## What thickness of a film with (110) faces gives GaN (zinc blende) the mean nearest-neighbour distance we are after

The question was at which thickness of a film with (110) faces the mean nearest-neighbour distance of GaN (zinc blende) reaches 1.900 Å, to within 0.001 Å. I've tried to answer it with PET-OMat-S+D3(BJ) calculations in UPET 0.3.1. Bear in mind that the only settings available for runs are 6.4, 8, 9.5 and 11.1 Å.

The first run, at 9.5 Å, gave 1.916 Å. That is above the target. To see which way the value moves, a second run was needed, and at 6.4 Å it gave 1.900 Å. That falls within the tolerance, so no further runs were needed.